Runs with PBEsol in VASP search for the share of C replaced by Ge that brings the volume per atom of SnC (zinc blende) to 15.91 Å³, within 0.60 Å³. At 0, 25, 50, 75 and 100 % a run is possible, and at no other setting.

Starting at 75 % yields 24.95 Å³. The value exceeds the target. To find the direction, a second run is made at 50 %. Result: 21.64 Å³.

The last two results, joined by a straight line, point to about 7 %. At 0 %, the closest setting, the value is 15.95 Å³. That is within the tolerance of the target, so the search ends.